The aim is to find which of 16 crystals of space group P-4m2 has a minimum optical phonon frequency of 37.97 cm⁻¹, within 3.00 cm⁻¹. The minimum optical phonon frequency is calculated for one candidate at a time with MACE-MPA-0 in MACE. Earlier calculations provide the bulk modulus of each candidate, as listed below.

| candidate | bulk modulus (GPa) |
|---|---|
| NiPd2MoGe2 | 147 |
| Si2GeSn | 70 |
| GaBP2 | 96 |
| In4SbAsP2 | 55 |
| Mn2Co3Pd3 | 157 |
| RbScFeN2 | 39 |
| WGeC2 | 206 |
| NiPd2PtGe2 | 164 |
| GaInSb2 | 45 |
| InB3P4 | 108 |
| GaIn3Pt2 | 84 |
| In3AgSe2N2 | 72 |
| Ge2SnPb | 36 |
| Ga3CuAs2Se2 | 60 |
| Mn2Ni3Pd3 | 157 |
| AlInSbP | 58 |

For crystals of space group P-4m2, earlier results show that a higher bulk modulus mostly goes with a higher minimum optical phonon frequency, and the choice of candidates followed this trend. For the first candidate, NiPd2MoGe2, the result is 60.44 cm⁻¹. The value lies above the target. The next candidate, InB3P4, has a lower bulk modulus of 108 GPa and gives 74.24 cm⁻¹. InB3P4 moves the result away from the target instead of closer, so other factors besides the bulk modulus matter. The search goes on. Since the value is too high, the next candidate is In4SbAsP2, with a lower bulk modulus of 55 GPa. Its result is 46.23 cm⁻¹. A straight line through the last two results puts the target at a bulk modulus of about 39 GPa. Of the remaining candidates, RbScFeN2 comes nearest (39 GPa), and it gives 39.23 cm⁻¹. This is within the tolerance, and the search ended after four runs with this crystal.